The question here concerns Si3Sn3N8 (Pm): what biaxial strain in the (010) plane brings its band gap to 1.05 eV, give or take 0.02 eV? Calculations with PBEsol, carried out in VASP, provide the answer. In answering it, we can draw only on calculations at -1.2, 0, +1.2 and +2.4 %, the settings at which runs are possible.

The search opens with a run at 0 %, and the result is 1.42 eV. The result is too high, but a single run leaves the direction open. A second calculation at -1.2 % gives 1.54 eV. The direction proved wrong, so we go to the other side, to +1.2 %, where the result is 1.25 eV. A straight line through the last two runs reaches the target at about +2.9 %. The nearest available setting is +2.4 %, and there the result is 1.05 eV. This lies within the tolerance of the target, so the search ends here.